At what thickness of a film with (010) faces does ScAlN2 (Pna2_1) reach an ionisation energy of 4.706 eV, within 0.004 eV? Calculations with LDA in SIESTA can answer that, as follows. Before these calculations, the structures had been relaxed with a different method, r2SCAN. Only the following settings can be run: 3.4, 6.8, 10.3 and 13.7 Å.

A first run at 3.4 Å comes out at 4.483 eV. At an end of the range, the first value was too low. There is nothing further out to try, so the search steps inward to 10.3 Å, where the value is 4.714 eV. With the target between the values at 3.4 Å and 10.3 Å, the next setting is 6.8 Å. The result is 4.704 eV. That counts as a match for the target, and the search is finished after three runs.